Screening crystals that contain germanium by shear modulus

Which of 11 crystals that contain germanium has a shear modulus of 14.31 GPa, within 3.00 GPa? I calculated the shear modulus for one candidate at a time, using SevenNet-l3i5 in SevenNet. For each candidate, the formation energy is known from previous calculations:

```
candidate,formation energy (eV/atom)
GePb2C (P-4m2),0.961
ZrSi2Ge2C (Imm2),-0.016
V4Co2Ni2Si3Ge (Fmm2),-0.376
Co2Pd2Si3Ge (Pm),-0.482
Pt4SiGe (Pmc2_1),-0.496
Si3Ge3N8 (C2),-0.531
In2SiGeO7 (Cm),-1.936
Mg4SiGeO8 (P3m1),-2.517
Cd4SiGe3As4P4 (P1),-0.125
MgZn2Si2GeP6 (Cm),-0.215
SiGeSnN4 (I2_12_12_1),-0.245
```

Earlier results for crystals that contain germanium show that those with a higher formation energy mostly have a lower shear modulus. I used this to choose the candidates. The first candidate is SiGeSnN4, with a shear modulus of 77.53 GPa. The result is above the target, so I took GePb2C, with a higher formation energy of 0.961 eV/atom. It gives 13.67 GPa. This crystal is the one being sought, so the search ends after two runs.